The goal is a crystal with an ionisation energy of 5.61 eV. A deviation of up to 0.02 eV is accepted. There are 9 films that contain cadmium to choose from. We calculate them one by one with PBEsol in VASP.

The band gap of each candidate is known from earlier calculations. The values are listed below.

| candidate | crystal structure | film | band gap (eV) |
|---|---|---|---|
| CdCu2GeSe4(100) | I-42m | 14.3 Å | 0.6 |
| SrCdSnH2(11-20) | P3m1 | 9.5 Å | 0.5 |
| MgCd3Se2S2(010) | Cm | 4.2 Å | 2.3 |
| Cd4Te2SeS(11-20) | R3m | 4.4 Å | 2.0 |
| Zn2Cd2SeS3(11-20) | – | 8 Å, Se at the surface | 2.1 |
| Cd3TeSeS(100) | Imm2 | 8.7 Å | 1.2 |
| MgZn3CdSe5(100) | Imm2 | 8.2 Å | 1.8 |
| AlCdAsSe(11-20) | R3m | 4.1 Å | 2.2 |
| ZnCdSeS(010) | Pmc2_1 | 14.1 Å | 1.4 |

In earlier results for films that contain cadmium, the band gap and the ionisation energy mostly rise together. A larger band gap thus points to a higher ionisation energy. This guides the choice. First comes SrCdSnH2(11-20). Its result is 4.32 eV. The result is too low. We turn to a larger band gap and choose AlCdAsSe(11-20) (2.2 eV). It yields 5.81 eV. A straight line through the last two results puts the target at a band gap of about 2.0 eV. Of the crystals left, Cd4Te2SeS(11-20) comes nearest, with 2.0 eV. It gives 5.59 eV. This crystal meets the target of 5.61 eV. No more candidates need testing.